For AlBN2 (P3m1), we vary the pressure and calculate the lattice parameter a with rev-vdW-DF2 in VASP 6.6.1 until it meets 2.771 Å, within 0.001 Å. We can run calculations only at 0, 2, 4, 6 and 8 GPa.

Starting at 0 GPa, the calculation gives 2.786 Å. Because pressure usually shortens the lattice parameters, a result that is too high points to 2 GPa as the next setting. That run gives 2.778 Å. A straight line through the two latest results meets the target near 3.8 GPa, so the next run uses 4 GPa and returns 2.771 Å. This value falls within the tolerance, and the search concludes.

The runs described above appear below in the order in which they were carried out.

| pressure (GPa) | a (Å) |
|---|---|
| 0 | 2.786 |
| 2 | 2.778 |
| 4 | 2.771 |